The task is to find the biaxial strain in the (0001) plane that brings the Fermi velocity of ZnGeAsP (R3m) to 4.545 ×10⁵ m/s, within 0.020 ×10⁵ m/s. Each run is a calculation with vdW-DF-cx in VASP. The geometries used here come from an earlier relaxation with PBE. Runs are possible only at the settings -1, 0, +1 and +2 %.

At 0 %, the calculation gives 4.392 ×10⁵ m/s. The value falls short of the target. We do not yet know the direction of change, so a second run is made at +2 %. The result is 4.162 ×10⁵ m/s. A straight line through the last two runs reaches the target at about -1.3 %. The nearest available setting is -1 %. It gives 4.546 ×10⁵ m/s. The result agrees with the target 4.545 ×10⁵ m/s within the tolerance. We stop after three runs.